For NbWSi4 (C2/m), the density of states near the Fermi level should be 0.542 states/eV per atom, within 0.020 states/eV per atom. Which thickness of a film with (100) faces gives this? PBE calculations in GPAW are used to find out. The available settings are 4, 8, 12.1 and 16.1 Å, and no others.

We begin at 8 Å and get 0.582 states/eV per atom. The result is too high. To find which way to go, the next run is at 12.1 Å. It gives 0.540 states/eV per atom. The result is close enough to 0.542 states/eV per atom. The search ends after two runs.